Finding a wanted density of states near the Fermi level among crystals of space group C2/m that contain germanium

Among 8 crystals of space group C2/m that contain germanium, I wanted to find one with a density of states near the Fermi level of 0.321 states/eV per atom, allowing 0.010 states/eV per atom. Rather than calculating all of them, I computed the density of states near the Fermi level with PBE in the unnamed plane-wave code for one candidate after another.

Earlier calculations provide the mean nearest-neighbour distance of every candidate, and I collect them here.

| candidate | mean nearest-neighbour distance (Å) |
|---|---|
| Ge3C | 1.95 |
| W3Si4Ge2 | 2.63 |
| CaLi4LaGe4 | 2.69 |
| Ge3Sn | 2.54 |
| TaWSi2Ge2 | 2.70 |
| CaLaAg4Ge4 | 2.71 |
| CaLaCu4Ge4 | 2.61 |
| NbMnGe4 | 2.67 |

Earlier results for crystals of space group C2/m that contain germanium show that those with a larger mean nearest-neighbour distance mostly have a higher density of states near the Fermi level. I use this to guide the choice of the next candidate.

For CaLi4LaGe4, the first candidate, I obtain 0.308 states/eV per atom. The result is below the target. Moving to a larger mean nearest-neighbour distance, I took CaLaAg4Ge4, at 2.71 Å, which gives 0.315 states/eV per atom. This crystal is the one sought, and two runs were enough to find it.